This search looks for the thickness of a film with (11-20) faces at which the mean nearest-neighbour distance of MoSiC2 (R3m) comes to 1.879 Å, to within 0.001 Å. PBE calculations, run in Quantum ESPRESSO. We can compute at 4.7, 6.2, 7.8 and 9.3 Å, and at no setting in between.

Run 1: 7.8 Å, result 1.892 Å.

Above target. One run does not show which way to go, so 4.7 Å is tried next: 1.879 Å.

This is within tolerance of the target, so the search ends.